Biaxial strain in the (001) plane as a control on the density of Cd2SeS (I2_12_12_1)

Using PBEsol in VASP, we look for the biaxial strain in the (001) plane that brings the density of Cd2SeS (I2_12_12_1) to 5.269 g/cm³, within 0.006 g/cm³. Runs are available at -2, -1, 0, +1 and +2 % and at no other setting, so the answer must be one of these.

A first calculation at +2 % gives 5.224 g/cm³. So far the result is too low. We know that stretching a crystal usually lowers its density. This points us to 0 %, and the run there gives 5.271 g/cm³. This result meets the target within the tolerance, and the search ends. For exactly 5.269 g/cm³, interpolation between the runs suggests about +0.09 %.